**Finding the share of Al replaced by In at which Al2GaAsP2 (Cm) reaches a given lattice parameter c**

At which share of Al replaced by In does the lattice parameter c of Al2GaAsP2 (Cm) come to 8.11 Å, to within 0.02 Å? We answer this question with r2SCAN calculations in the unnamed code. Calculations are available only at the following settings: 0, 25, 50, 75 and 100 %.

Starting at 0 %, we obtain 7.84 Å. The first run was placed at one end of the range of settings, and its result came out too low. Only settings on one side are left to try, so the search moves to 25 %, which gives 7.93 Å. From a linear estimate based on the last two runs, the target should be reached at about 75 %. The run at 75 %, the nearest possible setting, gives 8.11 Å. This lies within the tolerance of the target, and the search ends here after three runs.